Which of 15 sulfur vacancies in crystals that contain sulfur has a defect formation energy of 2.36 eV, within 0.10 eV? To answer this, I calculated the defect formation energy of one candidate after another with rVV10 in the unnamed plane-wave code. From earlier calculations, I have the following values of maximum shift of a host atom for the candidates.

| candidate | crystal structure | defect | max. shift of a host atom (Å) |
|---|---|---|---|
| Ge4TeSeS2 | Pm | S vacancy (site 1 of 2), cell of 31 atoms | 0.42 |
| PbSnS2 | Amm2 | S vacancy (5-fold site), cell of 23 atoms | 0.44 |
| GeSnSeS | Pm | S vacancy (next to 2 Ge and 1 Sn), cell of 31 atoms | 0.66 |
| Mn2Ga2S5 | P-3m1 | S vacancy (6-fold site), cell of 35 atoms | 0.12 |
| SiSnS4 | P-4m2 | S vacancy (next to 2 Sn), cell of 23 atoms | 0.24 |
| AlGa7Se5S3 | P3m1 | S vacancy (site 2 of 3), cell of 47 atoms | 0.25 |
| W4Te5S3 | P3m1 | S vacancy (site 2 of 3), cell of 47 atoms | 0.06 |
| W2MoS6 | Cm | S vacancy (site 5 of 6), cell of 35 atoms | 0.09 |
| Mo2TeS3 | P3m1 | S vacancy (site 1 of 3), cell of 23 atoms | 0.04 |
| Mo2SBr2 | Cmcm | S vacancy (4-fold site), cell of 29 atoms | 0.17 |
| W3MoS8 | P-6m2 | S vacancy (site 2 of 4), cell of 47 atoms | 0.06 |
| Al4TeSeS2 | P3m1 | S vacancy (site 2 of 2), cell of 71 atoms | 0.15 |
| Al3Ga5Se4S4 | P3m1 | S vacancy (site 2 of 4), cell of 47 atoms | 0.23 |
| CrSBr | Pmmn | S vacancy, cell of 35 atoms | 0.15 |
| ZrSnS4 | P2/m | S vacancy (next to 2 Sn and 1 Zr), cell of 23 atoms | 0.46 |

Earlier results for sulfur vacancies in crystals that contain sulfur show that those with a larger maximum shift of a host atom mostly have a lower defect formation energy. I used this to guide the choice of the next candidate.

The first candidate is the S vacancy in Al4TeSeS2, whose defect formation energy comes out as 4.06 eV. To bring the result down, I turned to the S vacancy in ZrSnS4, which has a larger maximum shift of a host atom of 0.46 Å. Its result is 1.12 eV. Since the result falls short of the target, the next candidate has a smaller maximum shift of a host atom. I took the S vacancy in Al3Ga5Se4S4 (0.23 Å) and obtained 3.15 eV. A linear estimate from the last two points gives a maximum shift of a host atom of about 0.32 Å, so I chose the S vacancy in AlGa7Se5S3, whose maximum shift of a host atom of 0.25 Å is the nearest among the remaining candidates. This gives 3.15 eV. The value is above the target. Moving to a larger maximum shift of a host atom, I calculated the S vacancy in Ge4TeSeS2, whose maximum shift of a host atom is 0.42 Å, and found 2.45 eV. With this result, the crystal meets the target value 2.36 eV, and no further candidates were needed.